The task is to find the strain along [0001] under uniaxial stress at which the maximum zone-centre phonon frequency without LO shift of YGa2 (P6/mmm) reaches 268.55 cm⁻¹, within 0.50 cm⁻¹. Calculations with PBEsol in VASP 6.6.1 answer this. Calculations are available only at -3, -1.5, 0, +1.5 and +3 %.

The starting point is 0 %. There the value is 275.04 cm⁻¹. This is above the target. A second point is needed to see the trend. At -3 % the value is 268.29 cm⁻¹.

This value is close enough to the target. The search is complete. By interpolation, the setting for exactly 268.55 cm⁻¹ is about -2.88 %.